Finding the strain along [11-20] under uniaxial stress that gives SnSb2Te4 (R-3m) a chosen mean nearest-neighbour distance

What strain along [11-20] under uniaxial stress brings the mean nearest-neighbour distance of SnSb2Te4 (R-3m) to 3.0716 Å? We accept anything within 0.0010 Å and find it with rev-vdW-DF2 calculations in VASP. The settings we can run are -3.6, -2.4, -1.2 and 0 %, and those are the only ones available to us.

First we try 0 %. The result is 3.0834 Å. The result is too high. It helps to recall that stretching a crystal usually moves its atoms apart. Following that, we try −1.2 %, which gives 3.0763 Å. If we draw a straight line through the last two points, it hits the target near −2.0 %. So we run at −2.4 %, the closest available setting, and get 3.0689 Å. We end up with −2.4 % and −1.2 %, two neighbouring settings whose results bracket 3.0716 Å without either falling within the tolerance. The closer one is −2.4 %, at 3.0689 Å. A straight line between them crosses the target at about −2.0 %.